Which of 9 crystals that contain carbon has a density of 7.4 g/cm³, within 0.2 g/cm³? We calculate the density with LDA in SIESTA, one candidate at a time. We already know the mean atomic mass of every candidate, as the table shows.

\begin{tabular}{lr}
\hline
candidate & mean atomic mass (u) \\
\hline
TaVC2 (P2/m) & 64 \\
Zr2InC (P6\_3/mmc) & 77 \\
Si4Ge2SnC3 (Imm2) & 41 \\
YRh3C (Pm-3m) & 82 \\
SrFeCO2 (P4/mmm) & 37 \\
Nb2V2MoC5 (R-3m) & 44 \\
GeSn4C (Imm2) & 93 \\
GePbTeC (R3m) & 105 \\
Ti4VC2N3 (R3m) & 31 \\
\hline
\end{tabular}

Among crystals that contain carbon, a higher mean atomic mass mostly goes with a higher density, according to earlier results. This guides our next pick.

The first candidate is YRh3C. It gives 9.9 g/cm³.

We need a lower value, so we choose Nb2V2MoC5, with a lower mean atomic mass of 44 u. Its result is 7.5 g/cm³.

This is the crystal we are looking for, so the search stops here.